Calculations with SevenNet-0 in SevenNet serve to find the biaxial strain in the (10-10) plane at which the strain normal to the plane of Zn2GeSnO6 (R3) equals -2.35 % within 0.30 %. No settings other than -3, -1.5, +1.5 and +3 % were accessible to the calculations.

The search starts at -1.5 %, which gives 1.36 %.

The value so far is too high. Since a crystal that is stretched in a plane usually gets thinner across it, the next setting is +3 %, which gives -2.41 %. This is close enough to the target, and two runs suffice.